We look for the biaxial strain in the (0001) plane that gives CoRh (WC type) a density of 10.43 g/cm³, within 0.03 g/cm³. Each run is a PBE calculation in Quantum ESPRESSO. Runs were possible at a fixed set of settings only. These were -2, -1, 0, +1 and +2 %.

The search begins at +1 %, with a result of 10.30 g/cm³.
The search tries 0 % next and gets 10.45 g/cm³. The reason for this choice is simple. The value was too low, and stretching a crystal usually lowers its density.
The target is reached, and the search ends after two runs.